The task is to find which of 11 crystals that contain oxygen has a shear modulus of 74.8 GPa, within 3.0 GPa. We calculate the shear modulus for one candidate at a time with SevenNet-0 in SevenNet 0.13.0. We start from the volume per atom of each candidate, which earlier calculations provide. The table shows the values.

```
candidate    structure  volume per atom (Å³)
SiGeSn2O8         Cmm2                  10.7
RbZn2BBr2O3        R32                  24.6
LaYTe2O2          Aea2                  22.5
TiTaNb2O8           Pm                  11.9
Ba2ZrTaO6       P4/mmm                  14.8
GePbO4            Cmmm                  12.1
ScAlO3             R3m                  10.6
BaNaHfNbO6       F-43m                  13.9
LiGa2AgO4         P3m1                  12.7
ZnPdPb2O6           R3                  13.1
Ta3NbO8           P2/m                  12.1
```

The choice is guided by what earlier results show for crystals that contain oxygen: where the volume per atom is larger, the shear modulus is mostly lower.

1. The first candidate is RbZn2BBr2O3, and its shear modulus comes out as 10.9 GPa.
2. That is too low, so we move to a crystal with a smaller volume per atom: BaNaHfNbO6, at 13.9 Å³. It gives 80.7 GPa.
3. Fitting a straight line to the last two results gives a volume per atom of about 14.8 Å³. The best match left is Ba2ZrTaO6 (14.8 Å³), which comes out at 76.0 GPa.

Its value is close enough to 74.8 GPa, which makes it the crystal we wanted. The search took three runs.